Goal: find the biaxial strain in the (001) plane that gives Si2Ge3Sn (I-4m2) a strain normal to the plane of −1.4 %, to within 0.2 %. Each run is a GFN1-xTB calculation in tblite. Calculations exist for -1.5, -0.75, +0.75 and +1.5 % and for no other settings.

The first run, at +0.75 %, gives −0.8 %.

Because a crystal that is stretched in a plane usually gets thinner across it, a result that is too high calls for a move toward +1.5 %. That run gives −1.7 %.

Between +0.75 % and +1.5 % there is no further setting to try. Their results enclose the target of −1.4 %, yet neither meets the tolerance. The best is +1.5 %, at −1.7 %. A linear estimate puts the target at about +1.25 %.